It was to be determined which of 10 crystals that contain rhenium has a volume per atom of 13.0 Å³ within 0.4 Å³. Candidates were calculated one after the other using VASP 6.6.1 at the r2SCAN+rVV10 level.

For all candidates, the mean atomic mass was known beforehand. The values are given below.

| candidate | mean atomic mass (u) |
|---|---|
| ReTe2 (Pa-3) | 147.14 |
| KRe2S6 (Fd-3m) | 67.10 |
| Ta2ReMoP4 (Pmm2) | 95.99 |
| ZrReTe2S2 (P-6m2) | 99.46 |
| ReTeS (R3m) | 115.29 |
| ReMo3Se8 (Pmm2) | 92.15 |
| ReWTe4 (P-3m1) | 146.74 |
| CrReO6 (P4mm) | 41.77 |
| ReTe2 (CdI2 type) | 147.14 |
| Re3WTe7S (Pm) | 138.98 |

In earlier results for crystals that contain rhenium, candidates with a higher mean atomic mass mostly showed a larger volume per atom as well. The search is directed accordingly.

The search was started with ZrReTe2S2. Its volume per atom was found to be 23.1 Å³.

A result above the target was obtained, so CrReO6 was selected, having a lower mean atomic mass of 41.77 u. The calculation gave 13.0 Å³.

This crystal is therefore the one that was sought, and the search is ended.